# A worked example: setting the density of Ni3Sn (Fm-3m) through the pressure

The task is to find the pressure at which Ni3Sn (Fm-3m) has a density of 9.899 g/cm³, allowing a deviation of 0.040 g/cm³. To do so, we perform calculations with r2SCAN in VASP 6.6.1. In the present case, a calculation can be run at 0, 4, 8 and 16 GPa only.

The first run, at 0 GPa, gives 9.685 g/cm³. Our result is too low, and we use what is known to decide the next step. As pressure raises the density, the appropriate setting is 8 GPa. With it we obtain 10.075 g/cm³. Assuming a straight line through the two most recent points, we expect the target at about 4.4 GPa. The run at 4 GPa, the nearest available setting, gives 9.887 g/cm³. Since this value is close enough to the target of 9.899 g/cm³, the search is complete. It took three runs.

For reference, every run from the preceding steps is collected in the following table, in the order of execution.

| pressure (GPa) | density (g/cm³) |
|---|---|
| 0 | 9.685 |
| 8 | 10.075 |
| 4 | 9.887 |